The biaxial strain in the (010) plane at which Si2N2O (Cmc2_1) has a minimum direct gap of 4.7 eV (tolerance 0.1 eV) is determined from a series of LDA calculations with ABINIT. The calculations used structures previously relaxed with PBEsol. Calculations are available only at 0, +1.2, +2.4 and +3.6 %.

Run 1: +3.6 %, result 4.2 eV. Run 1 was placed at a boundary setting and returned a value below the target. All remaining candidates lie on one side of it. The next run, at +2.4 %, returned 4.5 eV.

A straight line through the last two results puts the target near +1.6 %. At +1.2 %, the nearest setting available, the value is 4.7 eV. The deviation from the target 4.7 eV is within the tolerance, so the search stops here.